Debye temperature across crystals of space group Cm

There are 12 crystals of space group Cm to choose from. We want one whose Debye temperature is 252 K, to within 9 K. The Debye temperature is calculated for each candidate in turn, with UPET 0.3.1 at the PET-OMAD-S level.

The mean atomic mass is already known for every candidate. It is listed below.

| candidate | mean atomic mass (u) |
|---|---|
| CdPb4Te2Se3 | 143 |
| Al3In3AsP5 | 55 |
| Zn6Se5S | 68 |
| Al3As2P | 44 |
| Si3Ge7C2 | 51 |
| Sc3Al2GaN6 | 29 |
| Nb2SbPS2 | 67 |
| Zn2CdSe2S | 72 |
| In3SbTe5Se | 118 |
| Al2GaIn2Sb5 | 96 |
| Si3Ge3SnC | 54 |
| AlIn5As2N4 | 67 |

In earlier results for crystals of space group Cm, candidates whose mean atomic mass is higher mostly have a Debye temperature that is lower. We rely on this when choosing. For Si3Ge7C2, the first candidate, we get 417 K. Too high. We move to a higher mean atomic mass and try Al2GaIn2Sb5 (96 u). The result is 224 K. Too low. We move to a lower mean atomic mass and try Zn2CdSe2S (72 u). The result is 252 K. This crystal matches the target within the tolerance. The search is done.